For CaSnO3 (R-3), the pressure is sought that brings the volume per atom to 13.0 Å³, within 0.1 Å³, using PET-MAD-S 1.6 calculations in UPET 0.3.1. No setting other than 0, 3, 6, 9 and 12 GPa can be run.

The search starts at 0 GPa, which gives 13.4 Å³.

The current value is too high, and pressure lowers the volume per atom. This points to 3 GPa as the next setting. It gives 13.1 Å³.

The result lies close enough to 13.0 Å³, within the tolerance, and the search is complete.